Which of 14 films that contain oxygen has an ionisation energy of 5.5 eV within 0.1 eV? Ionisation energy is calculated one candidate at a time with PBE in Quantum ESPRESSO.

Below are the mean nearest-neighbour distances of all candidates, as calculated earlier.

| candidate | crystal structure | film | mean nearest-neighbour distance (Å) |
|---|---|---|---|
| ZnBeO2(11-20) | P3m1 | 4.5 Å | 1.668 |
| Mg3Zn2O5(100) | C2/m | 13.1 Å | 2.032 |
| HfSnO4(001) | P2_1/c | 8.1 Å | 2.017 |
| MgSiO3(100) | C2/m | 20.8 Å | 1.786 |
| Sr2ZrTiO6(100) | I4/m | 11.4 Å | 2.058 |
| CaMnO3(100) | Pnma | 8.0 Å | 1.934 |
| Cu2O(111) | Pn-3m | 10.0 Å | 1.858 |
| CaSO4(110) | F-43m | 9.1 Å | 1.591 |
| GeO2(001) | Pa-3 | 9.5 Å | 1.816 |
| Ga3InO6(100) | – | 12 Å, In at the surface | 1.899 |
| MgZnO2(110) | P4/mmm | 8.6 Å | 2.135 |
| CsClO4(001) | F-43m | 12.1 Å | 1.789 |
| Ba2YNbO6(110) | Fm-3m | 12.0 Å | 2.169 |
| LiTaO3(11-20) | R-3 | 7.9 Å | 1.917 |

For films that contain oxygen, earlier results link a larger mean nearest-neighbour distance mostly to a lower ionisation energy. The choice of candidates follows this.

First candidate: Mg3Zn2O5(100), 4.3 eV. Since the result falls short, the next pick has a smaller mean nearest-neighbour distance: GeO2(001) at 1.816 Å, yielding 7.5 eV. A straight line through the last two results gives a mean nearest-neighbour distance of about 1.951 Å. The nearest candidate left, CaMnO3(100) with 1.934 Å, gives 5.5 eV. Match found after three runs: this crystal meets 5.5 eV within tolerance.